Let me now determine at which share of Sb replaced by P the lattice parameter c of Al4SbAs3 (Pmm2) equals 5.6647 Å to within 0.0090 Å. I calculate it with PBE, running the unnamed code. For this question I work with the settings 0, 33.3, 66.7 and 100 % only, because those are the ones at which a run can be done.

My first calculation is at 0 %. It gives 5.8422 Å. My first run used a setting at one end of the range, and the value came out too high. That leaves settings on one side only, so I try 33.3 % next, which gives 5.7830 Å. A straight line through the last two runs reaches the target at about 100 %. The nearest setting available is 100 %, which gives 5.6673 Å. That is within the tolerance, so I stop here.